Screening crystals that contain titanium for a given formation energy

Using UPET 0.3.1 with PET-OMat-S, the formation energy is calculated for candidates from 12 crystals that contain titanium, one at a time, until one reaches -0.4395 eV/atom within 0.0500 eV/atom. The mean nearest-neighbour distance of each candidate is known from earlier calculations and is listed below.

```
candidate	structure	mean nearest-neighbour distance (Å)
HfTi2CrN4	P2/m	2.1363
Ti5TaC4	P3m1	2.1089
TiAl3	C2/m	2.7765
Ti2MoCN2	I4mm	2.0947
Ti3Mo2N5	R-3m	2.1232
Ti4Ir7Ge6	Im-3m	2.5956
TiTaAlRu	P4mm	2.7002
Ti2Pt2SiGe	R3m	2.5495
TiCu	P4/nmm	2.5968
Ti2CoNiSi2	Pmn2_1	2.3917
HfTiCN	R3m	2.2091
TiGaAu	half-Heusler	2.6378
```

Earlier results for crystals that contain titanium show that those with a larger mean nearest-neighbour distance mostly have a higher formation energy, and this guides the choice of candidates.

Starting with Ti2Pt2SiGe gives a formation energy of -0.9134 eV/atom.

The value falls short of the target, so the next candidate should have a larger mean nearest-neighbour distance. TiAl3, at 2.7765 Å, gives -0.1589 eV/atom.

Drawing a straight line through the two latest results gives a mean nearest-neighbour distance of about 2.6921 Å. TiTaAlRu, with 2.7002 Å, is the nearest of those remaining and gives -0.3315 eV/atom.

A straight line through the two most recent results gives an estimated mean nearest-neighbour distance of 2.6525 Å for the target. TiGaAu, whose mean nearest-neighbour distance of 2.6378 Å is the nearest available, gives -0.4105 eV/atom.

This crystal is therefore the one being looked for.